The aim was to find which of 15 crystals of four elements had a maximum zone-centre phonon frequency without LO shift of 149 cm⁻¹, within 30 cm⁻¹. The maximum zone-centre phonon frequency without LO shift was calculated for one candidate at a time with PET-OMat-S in UPET. Known values of the mean atomic mass for the candidates were as follows.

| candidate | mean atomic mass (u) |
|---|---|
| ScNb2AsS4 (P-3m1) | 54.24 |
| LaYTi2O6 (P4/mmm) | 41.95 |
| Ti3Ta2NbC6 (C2/m) | 55.87 |
| Hf2WGeO8 (P2) | 61.79 |
| CuAu2Br2Cl (P3m1) | 108.79 |
| TiNbAlMo (F-43m) | 65.93 |
| Be3CdSe2S2 (R3m) | 45.19 |
| Be3PbSe2S2 (R3m) | 57.04 |
| AlInCu2Au2 (P-6m2) | 110.47 |
| TiCrMo2B4 (Amm2) | 41.88 |
| InAgAu4Sn6 (P3m1) | 143.57 |
| CdNiSi2O6 (C2/c) | 32.33 |
| Ba2Zr2Ge3O12 (R-3) | 45.63 |
| Al2GaIn2P5 (C2) | 50.82 |
| BaGaCuH6 (F-43m) | 30.74 |

The search drew on earlier results for crystals of four elements, in which a higher mean atomic mass mostly coincided with a lower maximum zone-centre phonon frequency without LO shift.

Candidate 1, Hf2WGeO8, gave a maximum zone-centre phonon frequency without LO shift of 823 cm⁻¹. Above target, so the search moved to a higher mean atomic mass: InAgAu4Sn6 (143.57 u) gave 152 cm⁻¹. This was the crystal sought, and the search for 149 cm⁻¹ ended after two runs.